### Adjustment of pressure to reach the required mean nearest-neighbour distance of InP (zinc blende)

For InP (zinc blende), the pressure was sought at which the mean nearest-neighbour distance equalled 2.5094 Å to within 0.0030 Å. All runs used PET-MAD-S 1.6 in UPET 0.3.1. Runs were restricted to 0, 2, 4 and 6 GPa.

The first run, at 0 GPa, gave 2.5564 Å. The last result was too high. The next setting, 4 GPa, was chosen on the side indicated by the fact that pressure usually brings the atoms closer together. It gave 2.5100 Å. The result met the target of 2.5094 Å within the tolerance, so no further runs were made.